Searching crystals of space group Imm2 for a wanted band gap

Using HSE06 in VASP, candidates among 9 crystals of space group Imm2 are calculated one by one until one has a band gap within 0.06 eV of 2.31 eV. The crystal structures were relaxed beforehand with another method, r2SCAN.

Already available for every candidate is its mean atomic mass:

```
candidate   mean atomic mass (u)
Ga2InSbP2                   73.0
Al2Ga3P5                    41.8
HfTiPb2O6                   73.7
Al5As4P                     46.6
In3AsP2                     80.2
ZnCd2SeS2                   72.2
In3Sb2P                    103.2
In4Cu4Se7S                  81.1
Ga5SbAs4                    77.0
```

Since earlier results for crystals of space group Imm2 mostly pair a higher mean atomic mass with a smaller band gap, this trend directs the search.

The search begins with In4Cu4Se7S, which gives 0.78 eV. Too low. Next is Al5As4P, chosen for its lower mean atomic mass of 46.6 u, and it gives 2.10 eV. To bring the value up, Al2Ga3P5 is taken next, since its mean atomic mass is lower (41.8 u). The result is 2.28 eV. After three runs, Al2Ga3P5 gives 2.28 eV and so meets the target of 2.31 eV.